Finding the strain along [010] under uniaxial stress that gives TiNb3O8 (Cmmm) a set density

Find, with r2SCAN in the unnamed code, the strain along [010] under uniaxial stress that gives TiNb3O8 (Cmmm) a density of 5.508 g/cm³ within 0.010 g/cm³. Only the settings -4.5, -3, -1.5 and 0 % are available for runs.

The first run, at 0 %, gives 5.489 g/cm³. The current value is too low. As stretching a crystal usually lowers its density, -3 % is the setting to try next. It gives 5.587 g/cm³. The target lies between the results at -3 % and 0 %, so -1.5 % comes next and gives 5.541 g/cm³. Between neighbouring settings -1.5 % and 0 % the result passes 5.508 g/cm³ without coming within the tolerance. Best: 0 %, 5.489 g/cm³. Interpolated estimate: about -0.5 %.